Tuning the lattice parameter c of TiTaMoC3 (P3m1) through the pressure

The pressure is varied until the lattice parameter c of TiTaMoC3 (P3m1) lies within 0.01 Å of 7.49 Å. The lattice parameter c is obtained with HSE06 in VASP 6.6.1. Only the settings 0, 4, 8, 12 and 16 GPa are available for calculation.

Run 1 is at 0 GPa and gives 7.56 Å.

The search has so far given a value that is too high. We used the fact that pressure usually shortens the lattice parameters to choose the next setting. That setting is 8 GPa. The result is 7.50 Å.

The target is met within the tolerance. The search ends with this run.